# Screening crystals that contain arsenic for a target estimated Vickers hardness

Aim: find which of 14 crystals that contain arsenic has an estimated Vickers hardness of 5.20 GPa, within 0.08 GPa. The estimated Vickers hardness is calculated with MACE-MPA-0 in MACE, one candidate at a time.

Known values of formation energy from earlier calculations are given in the table for each candidate.

\begin{tabular}{lr}
\hline
candidate & formation energy (eV/atom) \\
\hline
AlAs (Pa-3) & -0.340 \\
In4BAsP4 (Imm2) & -0.027 \\
AlGa5In2As8 (Cm) & -0.325 \\
Al5As4P (R3m) & -0.508 \\
AlGa3In2AsP5 (Cm) & -0.362 \\
Al2GaIn3As4P2 (C2) & -0.339 \\
AlIn3SbAsP2 (Cm) & -0.241 \\
GaIn5As3N3 (Cm) & 0.004 \\
AlIn3SbAs2P (Pm) & -0.246 \\
AlGa4Sb3As2 (Imm2) & -0.229 \\
GaAlAs2 (R3m) & -0.421 \\
In6As5P (Pm) & -0.243 \\
Ga4In4Sb3As5 (P3m1) & -0.206 \\
AlB4AsP4 (Imm2) & -0.272 \\
\hline
\end{tabular}

Guide for the search: in earlier results for crystals that contain arsenic, the estimated Vickers hardness is mostly lower where the formation energy is higher. Start with AlGa3In2AsP5. The run gives 5.40 GPa. Too high. So the next candidate has a higher formation energy. This is AlAs, at −0.340 eV/atom. Result: 5.22 GPa. This crystal meets the target. The search is complete.